Locating the biaxial strain in the (0001) plane that yields a desired minimum optical phonon frequency for RhMo (R-3m)

The aim is a minimum optical phonon frequency of 119.75 cm⁻¹ (tolerance 0.90 cm⁻¹) for RhMo (R-3m), to be reached by varying the biaxial strain in the (0001) plane. Calculations use PBEsol in the unnamed code. Only the settings -1, 0, +1 and +2 % are admissible for the calculations.

Starting from 0 %, the calculation gives 117.21 cm⁻¹. The value is too low. To learn which way to move, a second run at +2 % is made, giving 106.33 cm⁻¹.

That step was in the wrong direction. A run on the opposite side, at −1 %, yields 121.47 cm⁻¹. Between the neighbouring settings −1 % and 0 %, the results enclose the target of 119.75 cm⁻¹ without either falling inside the tolerance. The best available value is 121.47 cm⁻¹, obtained with −1 %. Interpolating linearly, the target would be reached at about −0.6 %.